This page records a search among 14 crystals that contain calcium for an entropy at 298 K of 35.9 J/(K·mol of atoms), within 0.6 J/(K·mol of atoms). Each candidate is calculated in turn with r2SCAN in VASP 6.6.1.

For reference, volume per atom is listed below for all candidates, taken from calculations made earlier.

```
candidate  structure  volume per atom (Å³)
CaCdF4        P4/mmm                13.334
CaPb3F8        Pm-3m                16.300
CaCl2       fluorite                25.116
CaCl2           Pbcn                27.794
Ca5Se4S         Immm                25.632
CaH2            Pnma                11.839
CaCd3F8        Pm-3m                13.243
CaF2            Pnma                12.336
Ca3CdF8        Pm-3m                13.419
CaPbF4        P4/mmm                15.352
Ca2CuO3         Immm                12.490
CaSi2         P4_332                21.402
CaF2        fluorite                13.500
CaCl2           Pnnm                28.090
```

The candidates were chosen with the help of a trend seen in earlier results for crystals that contain calcium: where the volume per atom is larger, the entropy at 298 K is mostly higher as well.

For CaH2, the first candidate, an entropy at 298 K of 11.7 J/(K·mol of atoms) is calculated. The result is below the target. CaCl2 (Pnnm), whose volume per atom is larger (28.090 Å³), is calculated next, and 36.1 J/(K·mol of atoms) is obtained. With this, the sought crystal is found, and no further candidates were calculated.